Finding the pressure that gives YSe (rock salt) a set Fermi velocity

The pressure is sought at which the Fermi velocity of YSe (rock salt) comes to 8.60 ×10⁵ m/s (tolerance 0.01 ×10⁵ m/s). Method: PBEsol in ABINIT. Runs can be made at 0, 0.5, 1 and 1.5 GPa only.

A first run at 1 GPa yields 8.65 ×10⁵ m/s. This is too high. To find the direction, a second run at 1.5 GPa gives 8.70 ×10⁵ m/s.

The last two runs, joined by a straight line, point to about 0.50 GPa. At 0.5 GPa, the closest available, the result is 8.60 ×10⁵ m/s. This lies within the tolerance. Done after three runs.